The task is to set the pressure so that the volume per atom of NaSbF6 (Fm-3m) is 17.715 Å³, give or take 0.100 Å³. We use r2SCAN calculations in VASP. The runs are limited to 0, 1.5, 3 and 6 GPa.

The first result, at 3 GPa, is 16.348 Å³.

It is known that pressure lowers the volume per atom. The current value is too low, so the next setting was 0 GPa. This run gave 17.703 Å³. So the target of 17.715 Å³ is met within the tolerance. It took two runs.